The task is to find, among 13 crystals that contain nitrogen, a crystal whose band gap is 2.823 eV to within 0.100 eV. Each candidate is calculated separately using VASP with G0W0@PBE. All structures were relaxed beforehand with r2SCAN, and I kept them fixed for the calculations reported here. The following table lists the known mean atomic mass for each candidate.

```json
[
  {"candidate": "SnCN2", "structure": "R-3m", "mean atomic mass (u)": 39.7},
  {"candidate": "ZnGa2SnN4", "structure": "Pm", "mean atomic mass (u)": 47.4},
  {"candidate": "ScAlN2", "structure": "R-3m", "mean atomic mass (u)": 25.0},
  {"candidate": "YScIn2N4", "structure": "Cm", "mean atomic mass (u)": 52.4},
  {"candidate": "GaB2PN2", "structure": "P3m1", "mean atomic mass (u)": 25.1},
  {"candidate": "YSc2InN4", "structure": "Pmmm", "mean atomic mass (u)": 43.7},
  {"candidate": "YGa5N6", "structure": "P-3m1", "mean atomic mass (u)": 43.5},
  {"candidate": "Sc2ZnSnN4", "structure": "Pm", "mean atomic mass (u)": 41.3},
  {"candidate": "AlB2PN2", "structure": "P3m1", "mean atomic mass (u)": 17.9},
  {"candidate": "ScAlN2", "structure": "R3m", "mean atomic mass (u)": 25.0},
  {"candidate": "AlBN2", "structure": "R3m", "mean atomic mass (u)": 16.5},
  {"candidate": "AlN", "structure": "rock salt", "mean atomic mass (u)": 20.5},
  {"candidate": "Al2GaInN4", "structure": "Pm", "mean atomic mass (u)": 36.8}
]
```

To choose the next candidate, I relied on earlier results for crystals that contain nitrogen: in these, a higher mean atomic mass mostly comes with a smaller band gap.

The first candidate is YScIn2N4, with a band gap of 1.699 eV.

The value is too low. So the next pick is YGa5N6, whose mean atomic mass is lower, at 43.5 u. It gives 1.230 eV.

Against the rule of thumb, YGa5N6 took the result further from the target. The mean atomic mass is clearly not the only factor, and the search goes on. Since the result is too low, I moved to Al2GaInN4, whose mean atomic mass is lower at 36.8 u. The result is 2.782 eV.

This crystal is the one that matches the target of 2.823 eV, so the search is complete.